Sought here is a crystal among 13 crystals of space group P-4m2 that contain tin with a volume per atom of 30.886 Å³, within 0.300 Å³. Values come from GFN1-xTB in tblite, one candidate at a time. The table below lists the mean atomic mass of each candidate, which is already known.

```
candidate,mean atomic mass (u)
Si3Ge4Sn,61.69
Si6GeSn4C,60.67
Si2GeSn,61.88
Ge3Sn,84.15
Si14GeSn,36.53
Si7Sn,39.41
SiSn3,96.05
GeSnC14,22.47
SiGe2Sn,73.01
Si5Ge6Sn,57.91
Si5Sn3,62.07
GeSn3,107.19
SiGeSn2,84.53
```

Earlier results for crystals of space group P-4m2 that contain tin show that those with a higher mean atomic mass mostly have a larger volume per atom. This guides the choice. With SiGe2Sn as the starting point, the result is 25.241 Å³. With the value too low, SiSn3 is tried next for its higher mean atomic mass of 96.05 u. Result: 30.638 Å³. With a result matching 30.886 Å³, this crystal is the one looked for. It took two runs.